The pressure that brings the Poisson's ratio of CdTe (zinc blende) to 0.359 ± 0.005 is sought, using PBEsol in VASP 6.6.1. Only the following settings are available for runs: 0, 1.5, 3 and 4.5 GPa.

The first run, at 0 GPa, gives 0.348. The opening run at the end of the available range fell short of the target. With one side excluded, 3 GPa is tried next. It gives 0.394. The runs at 0 GPa and 3 GPa bracket the target. At 1.5 GPa, between them, the result is 0.374. Look at 0 GPa and 1.5 GPa. No other setting lies between them. The target of 0.359 falls between their results. But both results miss the tolerance. So the search ends with 0 GPa as the closest, at 0.348. Drawing a straight line between the two results gives about 0.6 GPa.

The table below lists all runs described above, in the order in which they were made.

| pressure (GPa) | Poisson's ratio |
|---|---|
| 0 | 0.348 |
| 3 | 0.394 |
| 1.5 | 0.374 |